# Finding the share of Zn replaced by Cd that gives LiZnAs (half-Heusler) a target shear modulus

This search looks for the share of Zn replaced by Cd that brings the shear modulus of LiZnAs (half-Heusler) to 41.9 GPa within 0.7 GPa, using VASP 6.6.1 with PBEsol. The settings available for a run are 0, 25, 50, 75 and 100 %, and nothing in between.

Running at 50 % first, we obtain 37.3 GPa. Too low so far. A second run at 25 % will show which direction to take, and it gives 40.3 GPa. Going by a straight line through the two latest results, the target should be at roughly 12 %. So we take 0 %, the nearest available, and obtain 43.9 GPa. Neither 0 % nor 25 % gives a result within the tolerance, although the target 41.9 GPa lies between them and no setting sits in between. We report 25 % as the closest, with 40.3 GPa. Drawing a straight line between the two results suggests the target would be reached near 14 %.